Problem: at which pressure does the lattice parameter a of Ag2I3 (R-3c) reach 7.29 Å, within 0.01 Å? We answer this with GFN1-xTB calculations in tblite. Calculations are available only at the following settings: 0, 1.5, 3 and 4.5 GPa.

Starting at 1.5 GPa, the calculation yields 7.39 Å. Physics tells us that pressure usually shortens the lattice parameters. With the current value too high, the search moves to 3 GPa, which gives 7.35 Å.

The linear estimate from the last two runs is about 5.2 GPa. Taking the nearest setting, 4.5 GPa, we find 7.29 Å. Here the result meets the target within the tolerance, and the search is complete after three runs.